This search covers 10 crystals of space group P-3m1 that contain bismuth. The target is a band gap of 0.547 eV, within 0.050 eV, and each candidate gets its own PBEsol run in VASP.

The table lists the mean nearest-neighbour distance of each candidate from earlier calculations.

```
candidate  mean nearest-neighbour distance (Å)
Mg2CdBi2                                2.9818
Bi2SbTe3                                3.1629
GaAg2BiO4                               2.0911
GaCu2BiO4                               1.9152
LuIn2BiO6                               2.1560
ScAl2BiO6                               1.9375
InAu3Bi4                                2.8939
SrMg2Bi2                                3.0250
In6Au2Bi                                2.8735
GaAu2BiO4                               2.0741
```

Among crystals of space group P-3m1 that contain bismuth, mean nearest-neighbour distance and band gap mostly move in opposite directions: a larger mean nearest-neighbour distance tends to mean a smaller band gap. This guides our choice.

The first candidate is Mg2CdBi2. Its band gap comes out as 0.000 eV. That falls short. A smaller mean nearest-neighbour distance should help, so we take In6Au2Bi with 2.8735 Å. It yields 0.000 eV. The value is below the target. We move to a smaller mean nearest-neighbour distance and try GaAg2BiO4 (2.0911 Å), which gives 0.546 eV. This is the crystal we wanted. We stop here.